Which of these 11 crystals of three elements has an entropy at 298 K of 21.40 J/(K·mol of atoms), to within 0.80 J/(K·mol of atoms)? To find out, we calculate the entropy at 298 K for one candidate at a time, using r2SCAN in VASP.

We already know the mean atomic mass of every candidate. It is shown in the table below.

```
candidate  structure  mean atomic mass (u)
IrSbS          P2_13                 115.3
ScAlO3           R3c                  24.0
TlAgS           Pnma                 114.8
Co3NiSi4          R3                  43.5
SiGe3C4        P-43m                  36.8
Ca2CuO3         Immm                  31.9
TaPtSi          Pnma                 134.7
TiGaN2        P4/mmm                  36.4
IrSbTe         P2_13                 147.2
NbAlO4          P2/c                  30.6
CaPb3F8        Pm-3m                  67.8
```

Let us use what is already known about crystals of three elements. For these crystals, earlier results show that a higher mean atomic mass mostly comes with a higher entropy at 298 K, and this helps us decide which candidate to try.

Our first choice is NbAlO4, and the calculation gives 13.85 J/(K·mol of atoms). Too low, so next comes CaPb3F8 with a higher mean atomic mass of 67.8 u, giving 32.76 J/(K·mol of atoms). Joining the last two results with a straight line points to a mean atomic mass near 45.5 u. We choose Co3NiSi4, whose mean atomic mass of 43.5 u is closest, and get 20.94 J/(K·mol of atoms). This matches the target of 21.40 J/(K·mol of atoms), so this crystal is the one we were looking for. The search took three runs.